For MoSe2 (P6_3/mmc), we search for the strain along [11-20] under uniaxial stress that brings the minimum direct gap to 1.499 eV, allowing a deviation of 0.005 eV. All runs use mBJ in VASP. These calculations start from structures that had already been relaxed with PBE+D3(BJ). Only the following settings are available for runs: -1.5, -0.75, 0, +0.75 and +1.5 %.

We begin at 0 % and obtain 1.460 eV. This is too low, and one run cannot tell us which way to go. A second run at +1.5 % gives 1.401 eV.

A straight line through the last two runs reaches the target at about -0.99 %. The nearest available setting is -0.75 %, which gives 1.488 eV. Still short of the target, we go on in the same direction to -1.5 %, which yields 1.515 eV. The available settings -1.5 % and -0.75 % are neighbours, and the target of 1.499 eV lies between their results, yet neither result is within the tolerance. The closest of the two is -0.75 %, with 1.488 eV. A straight line between the two results reaches the target at about -1.06 %.